**Which of the crystals of four elements has the wanted mean nearest-neighbour distance**

Goal: a mean nearest-neighbour distance of 2.277 Å, within 0.050 Å, among 17 crystals of four elements. The mean nearest-neighbour distance comes from r2SCAN calculations in VASP, one candidate at a time.

The mean atomic mass of each candidate is already known and is listed below.

```
candidate           mean atomic mass (u)
Ga2BSbP2 (I-4m2)                   55.66
Sr7CaIn2Bi2 (Fmm2)                108.42
YScAlN3 (Amm2)                     33.81
Lu2ZrS2N2 (P-6m2)                  76.19
Zn2CdSnO4 (P3m1)                   53.23
KAgGeF6 (F-43m)                    37.07
Ga3In3Sb5P (Pm)                    99.45
ZrSiGe2O8 (Cmmm)                   32.71
ZnCdC2N4 (R-3m)                    32.23
AlAgW2O8 (P2/c)                    52.54
LiV4BiO12 (P-1)                    33.98
CaTi2PbO6 (Pmm2)                   43.90
Ti3NbSi2Ge2 (Pmm2)                 54.74
SnPbTeSe (Pm)                     133.12
Ba3SrZr2O8 (Amm2)                  57.86
Ca2SnPbO6 (Fm-3m)                  50.21
Pb6Te3Se2S (Cm)                   151.33
```

For crystals of four elements, those whose mean atomic mass is higher have mostly had a mean nearest-neighbour distance that is larger as well, according to earlier results. That guides which candidate comes next.

1. The calculation for Sr7CaIn2Bi2, the first candidate, gives 3.366 Å.
2. Since the value is too high, a lower mean atomic mass is needed. ZnCdC2N4 has 32.23 u and gives 1.492 Å.
3. A straight line through the last two results puts the target at a mean atomic mass of about 64.15 u. Of those left, Ba3SrZr2O8 comes nearest (57.86 u). It gives 2.236 Å.

With this, the crystal that meets the target of 2.277 Å is found, and the search ends.